The target is a volume per atom of 29.9 Å³ for In4SbAs2P (R3m), within 0.1 Å³. To find the biaxial strain in the (0001) plane that gives it, runs with r2SCAN+D4 in VASP 6.6.1 were made. For this search, the permitted settings are 0, +1, +2 and +3 % and no others.

The first run, at 0 %, gives 29.1 Å³. It is known that stretching a crystal usually gives it more volume. As the current value is too low, the next setting is +1 %, and it gives 29.5 Å³. According to a straight line through the last two runs, about +2.0 % should meet the target. The run at +2 %, the closest setting, gives 29.9 Å³. That is close enough to 29.9 Å³, so the search stops after three runs.